**Screening of crystals of three elements for a target bulk modulus**

Among 13 crystals of three elements, a crystal with a bulk modulus of 179.3 GPa within 6.0 GPa is sought. The candidates are calculated one after another with PET-MAD-S 1.6 in UPET. The mean nearest-neighbour distance of each candidate, known from earlier calculations, is listed in the following table.

| candidate | structure | mean nearest-neighbour distance (Å) |
|---|---|---|
| Ca3SbCl3 | Pm-3m | 2.97 |
| CuAu2Sn3 | P-3m1 | 2.72 |
| In4P3N | R3m | 2.40 |
| TiSi4C5 | Imm2 | 1.90 |
| TiPtSi | Pnma | 2.47 |
| Al5AgTe8 | F-43m | 2.71 |
| GaInP2 | P-4m2 | 2.42 |
| Si2PbN4 | Pm | 1.82 |
| Ta2NbN3 | Imm2 | 2.21 |
| In2CdO4 | spinel | 2.19 |
| Ga3In2P5 | Cm | 2.40 |
| MoSiGe | I4mm | 2.60 |
| VMoC2 | R3m | 1.97 |

Earlier results for crystals of three elements show that those with a larger mean nearest-neighbour distance mostly have a lower bulk modulus. This trend was used to guide the choice of candidates.

The first crystal examined is TiSi4C5, and its bulk modulus is 207.6 GPa.

The result lies above the target. Accordingly, VMoC2, whose mean nearest-neighbour distance of 1.97 Å is larger, is calculated next and gives 212.1 GPa.

The result for VMoC2 moved away from the target, contrary to the rule of thumb, so the mean nearest-neighbour distance alone does not decide the outcome. The search is nevertheless continued. To lower the result, a crystal with a larger mean nearest-neighbour distance is selected: Ta2NbN3 (2.21 Å). Its calculation yields 271.8 GPa.

The value for Ta2NbN3 does not follow the rule of thumb and lies further from the target. Other factors besides the mean nearest-neighbour distance must therefore play a role, and the search goes on. To lower the result, a crystal with a larger mean nearest-neighbour distance is selected: MoSiGe (2.60 Å). Its calculation yields 176.1 GPa.

This crystal meets the target within the tolerance and is thus the one being looked for.